Finding the volume per atom that gives Be (fcc) a chosen pressure

Which volume per atom gives Be (fcc) a pressure of 0 GPa? A result within 1 GPa counts as a hit. Runs are made with revPBE in the unnamed plane-wave code. The calculations can be done only at 7.094, 7.416, 7.875, 8.061 and 8.706 Å³.

The first run is at 7.416 Å³. It gives 11 GPa. The result so far is too high. We know that a smaller volume means a higher pressure. So the next run uses 8.061 Å³. It gives 0 GPa. The result agrees with 0 GPa within the tolerance. The search ends after two runs.